The question: which of 13 crystals of space group P4/mmm has a maximum zone-centre phonon frequency without LO shift of 790 cm⁻¹, within 10 cm⁻¹? The maximum zone-centre phonon frequency without LO shift is calculated with WC in SIESTA 5.4.2, for one candidate at a time.

Each candidate's bulk modulus is already known from earlier work. Here they are.

```
candidate	bulk modulus (GPa)
TiAl	120
Sr2ZrPbO6	141
Y2ZnRh	89
Cs2AuBiBr6	27
CsPbBr2Cl	24
Cd2Rh	107
SrCaPCl	44
YScN2	179
LiPSe2	70
SrCaPI	41
BaCa2PbSe	33
SrCaPBr	43
TiIn	107
```

Earlier results for crystals of space group P4/mmm show a pattern. Those with a higher bulk modulus mostly have a higher maximum zone-centre phonon frequency without LO shift. This guides our choice.

Start with Cs2AuBiBr6. The calculated maximum zone-centre phonon frequency without LO shift is 163 cm⁻¹.

Too low. The next candidate should have a higher bulk modulus. We take Sr2ZrPbO6 (141 GPa), which gives 784 cm⁻¹.

That matches 790 cm⁻¹. The search ends after two runs.